# Finding the wanted band gap among crystals that contain strontium

Which of 8 crystals that contain strontium has a band gap of 4.301 eV, to within 0.200 eV? I answer it with LDA in GPAW, one candidate after another. The structures come from an earlier relaxation with r2SCAN, not with the method used here. For each candidate, the mean atomic mass is already known. The table gives it.

| candidate | mean atomic mass (u) |
|---|---|
| SrHfO3 (I4/mcm) | 62.82 |
| SrSO3 (P2_1/m) | 33.54 |
| SrBi2S6 (P-31m) | 77.55 |
| NaSrHg2 (Heusler) | 127.95 |
| BaSrTaSnO6 (P4mm) | 62.06 |
| BaSr2Sn3O9 (P4/mmm) | 54.18 |
| SrGeTeO6 (P312) | 42.65 |
| SrPd2BiP (I4mm) | 108.08 |

For crystals that contain strontium, earlier results show the band gap mostly falling as the mean atomic mass rises. I use this to pick the next candidate. My first calculation is for BaSrTaSnO6 and gives 0.000 eV. Since the result lies below the target, I pick SrSO3, whose mean atomic mass is lower at 33.54 u. It gives 4.363 eV. It falls within the tolerance, so this crystal is the one, found after two runs.